Tuning the effective hole mass of SiC (wurtzite) by biaxial strain in the (10-10) plane

Calculations with PBEsol, performed in GPAW, are used to determine the biaxial strain in the (10-10) plane at which SiC (wurtzite) attains an effective hole mass of 0.64 mₑ, within 0.01 mₑ. Runs are restricted to the settings -1.2, 0, +1.2 and +2.4 %.

Starting at 0 %, the calculation gives 0.72 mₑ. The result exceeds the target, but one run does not indicate the direction of change. A second run at -1.2 % gives 0.75 mₑ. A linear estimate from the last two runs places the target near +3.2 %. The closest available setting is +2.4 %, which gives 0.64 mₑ. This satisfies the tolerance. In total the search comprised three runs.